**MgCl2 (R-3m): setting the mean nearest-neighbour distance by biaxial strain in the (0001) plane**

For MgCl2 (R-3m), the question is which biaxial strain in the (0001) plane gives a mean nearest-neighbour distance of 2.524 Å, to within 0.002 Å. It is answered with PBE+D2 calculations in Quantum ESPRESSO 7.5. Only the following settings can be calculated: -1.2, 0, +1.2 and +2.4 %.

At −1.2 %, the first result is 2.500 Å. +1.2 % is chosen next because the value is too low and stretching a crystal usually moves its atoms apart. It gives 2.525 Å.

That meets the target of 2.524 Å within the tolerance, and the search stops after two runs. For exactly 2.524 Å, interpolation between the runs gives a setting of about +1.10 %.